Finding the thickness of a hydrogen-capped film with (110) faces that gives GeSn (zinc blende) a chosen electron affinity

r2SCAN calculations in the unnamed plane-wave code are used to find the thickness of a hydrogen-capped film with (110) faces at which the electron affinity of GeSn (zinc blende) equals 3.71 eV to within 0.03 eV. The crystal structures used here had been relaxed beforehand with PBE. Runs are available at 4.4, 6.6, 8.8 and 11 Å and at no other settings.

At 8.8 Å, the starting point, the calculation yields 3.85 eV. The result is higher than wanted. Which way to move is not yet known from one run, so the next calculation is at 11 Å. It gives 4.05 eV.

The result went in the wrong direction, so we turn around to 4.4 Å, which gives 3.41 eV. The target is bracketed by the runs at 4.4 Å and 8.8 Å. A run at 6.6 Å, in between, gives 3.72 eV. The result is close enough to the target of 3.71 eV, and no further runs are needed.